### Adjusting biaxial strain in the (10-10) plane to reach a set volume per atom in Hf3TiAl2C2 (P3m1)

At which biaxial strain in the (10-10) plane would the volume per atom of Hf3TiAl2C2 (P3m1) come to 16.1 Å³, within 0.1 Å³? This was determined by PBEsol calculations in GPAW 26.7.0. Calculations could be carried out only at -1.5, -0.75, 0, +0.75 and +1.5 %.

At 0 %, the first run gave 15.7 Å³. Because stretching a crystal usually gives it more volume, a result that was too low indicated which side to search next. The workflow ran +1.5 % and obtained 16.1 Å³. This was within the tolerance of the target, and the search ended after two runs.